For Mg2ZnCdO4 (Pm), we search for the biaxial strain in the (001) plane that brings the mean nearest-neighbour distance to 2.003 Å. A result within 0.001 Å counts as a match. The method is PBE, and the program is VASP. The runs are limited to -1.6, -0.8, 0, +0.8 and +1.6 %.

At −0.8 %, the first run gives 2.007 Å.

The result was too high, so the setting had to change. From physics, stretching a crystal usually moves its atoms apart. This points to −1.6 %, which gave 2.003 Å.

The target of 2.003 Å is met at −1.6 %, with 2.003 Å. In total we made two runs.